Suppose we want the work function of ScAg (CsCl type) to be 3.589 eV, give or take 0.004 eV. What thickness of a film with (110) faces is needed? Calculations with PBEsol, using VASP, will tell us. Each calculation has to use one of the settings listed here: 7.2, 9.6, 12 and 14.4 Å.

Our first calculation is at 12 Å. The result is 3.661 eV. That is too high, and a single run cannot tell us which way to go, so we make a second run at 14.4 Å. It gives 3.673 eV. That step took us away from the target, so the next run is at 7.2 Å, on the other side. This gives 3.591 eV. This is within the tolerance, so the search ends here.

The table below lists every run described above, in the order in which they were carried out.

| thickness (Å) | work function (eV) |
|---|---|
| 12 | 3.661 |
| 14.4 | 3.673 |
| 7.2 | 3.591 |